We searched for the strain along [100] under uniaxial stress that gave ZrTi3O8 (Pm) a minimum direct gap of 3.107 eV, within 0.005 eV. The calculations used AM05 in VASP 6.6.1. Before these calculations, the structures were relaxed with PBEsol. The answer had to come from runs at -2, -1, 0, +1 and +2 %. Those were the only settings allowed.

A first run at 0 % came out at 3.132 eV. This was too high. With one run only, the direction was unknown. A run at -1 % gave 3.157 eV.

A linear estimate put the target at about +1.0 %. The next run used +1 %, the nearest setting. Result: 3.106 eV. The result was close enough to the target of 3.107 eV. The search ended after three runs.

The table below lists all runs in the order they were made.

\begin{tabular}{lr}
\hline
strain (\%) & minimum direct gap (eV) \\
\hline
0 & 3.132 \\
-1 & 3.157 \\
1 & 3.106 \\
\hline
\end{tabular}